Screening of bromine-doped crystals for a prescribed substitution energy

Among 12 bromine-doped crystals, one with a substitution energy of 2.30 eV within 0.20 eV is searched for. Each candidate is calculated in turn with SevenNet-l3i5 using SevenNet.

From previous calculations, the distance to the site's neighbours is available for each candidate. These values are given below.

```
candidate   crystal structure                                                              defect  mean distance to neighbours (Å)
CuI               zinc blende                                          Br-doped, cell of 32 atoms                             2.57
Mg4TeSe3                  R3m  Br-doped, −3% biaxial strain in the (0001) plane, cell of 32 atoms                             2.75
MgZnO2                   P3m1                                          Br-doped, cell of 36 atoms                             2.51
IrO2                 P4_2/mnm                                          Br-doped, cell of 24 atoms                             2.29
Cu2HgSiTe4              I-42m                                          Br-doped, cell of 32 atoms                             3.02
SiGeN2O                    Cc                                          Br-doped, cell of 30 atoms                             2.41
LiTaO3                   Cmcm                                          Br-doped, cell of 30 atoms                             2.72
CaTe                rock salt                                          Br-doped, cell of 32 atoms                             3.27
CdO                 rock salt                                          Br-doped, cell of 32 atoms                             2.65
CsCl                CsCl type                                          Br-doped, cell of 32 atoms                             3.71
Mg2SeS                   P3m1                                          Br-doped, cell of 32 atoms                             2.73
Cd6Te2Se3S               P3m1                                          Br-doped, cell of 36 atoms                             2.92
```

Among bromine-doped crystals, a larger distance to the site's neighbours has mostly been found together with a lower substitution energy in earlier calculations, and the search is guided accordingly.

The first candidate is Br-doped CuI, with a substitution energy of −0.08 eV. Too low. A smaller distance to the site's neighbours is chosen next, that of Br-doped SiGeN2O (2.41 Å), which yields 3.95 eV. From a straight line through the two latest results, a distance to the site's neighbours of about 2.48 Å is expected. Of the remaining crystals, Br-doped MgZnO2 (2.51 Å) is nearest, giving 2.40 eV. This crystal is therefore the one that was sought, and the search ends.